This section searches 11 crystals that contain strontium for a shear modulus of 32.38 GPa within 4.00 GPa. Each candidate is calculated in turn with PBE in the unnamed plane-wave code. Earlier calculations give the formation energy of each candidate, as the following table lists.

```
candidate,structure,formation energy (eV/atom)
SrGe2PbO6,P4/mmm,-1.72
SrSi2,P4_332,-0.37
BaSrHf2O6,Cmmm,-3.31
SrHgPI,Pmm2,-0.76
Sr2ZrMnO6,P4/mmm,-2.75
BaSr3,Fm-3m,0.01
SrZrAg2S4,Cmm2,-1.12
Ba2SrZr2SnO9,Cmmm,-2.91
Sr2NbAlO6,P4/mmm,-2.94
Sr6GaN5,P6_3/mcm,-0.58
SrCaZr2O6,Cmmm,-3.24
```

Earlier results for crystals that contain strontium show that those with a higher formation energy mostly have a lower shear modulus. This guides the choice of candidates.

The first candidate is SrGe2PbO6, and its shear modulus comes out as 108.50 GPa. To bring the result down, we take a crystal with a higher formation energy, namely BaSr3 at 0.01 eV/atom. Its result is 5.93 GPa. The last two results, joined by a straight line, point to a formation energy of about −0.44 eV/atom. Among the candidates left, SrSi2 with −0.37 eV/atom is nearest, and its result is 30.94 GPa. The result matches the target within the tolerance, which identifies this crystal as the one sought.